# Which of the crystals that contain silicon has the wanted density

The task was to find a crystal with a density of 6.9 g/cm³, within 0.3 g/cm³, among 12 crystals that contain silicon. Calculations used PET-OMAD-S in UPET, one crystal after another.

The mean atomic mass did not need calculating. It was known for all candidates, as follows.

| candidate | structure | mean atomic mass (u) |
|---|---|---|
| ZrTiSi2 | P-6m2 | 48.82 |
| Ta3SiGe2 | P-3m1 | 119.37 |
| ZrPd2Si2 | I4/mmm | 72.05 |
| SiGeSnN4 | I2_12_12_1 | 39.35 |
| NbSi | Cmcm | 60.50 |
| Zr2Hf2Si4SeS3 | I4mm | 68.91 |
| Ir2SiGe | Pmn2_1 | 121.29 |
| TiSi2GeN4O2 | P1 | 26.47 |
| La2Sc2Si3 | P-6m2 | 64.57 |
| SiO2 | C2 | 20.03 |
| NiPt3Si4 | Pm | 94.53 |
| Cu2HgSiS4 | I-42m | 60.50 |

We relied on a trend seen in crystals that contain silicon. Where the mean atomic mass was higher, the density was mostly higher too. The next candidate was picked on that basis.

Ta3SiGe2 was calculated first. The density was 11.5 g/cm³. Too high. The next candidate needed a lower mean atomic mass. ZrPd2Si2 had 72.05 u and gave 7.7 g/cm³. This was too high. We picked La2Sc2Si3, with a lower mean atomic mass of 64.57 u. The result was 3.8 g/cm³. Fitting a straight line to the last two results gave a mean atomic mass of about 70.52 u. The next run was on Zr2Hf2Si4SeS3, with 68.91 u. The value was 6.8 g/cm³. This crystal met the target of 6.9 g/cm³. The search ended.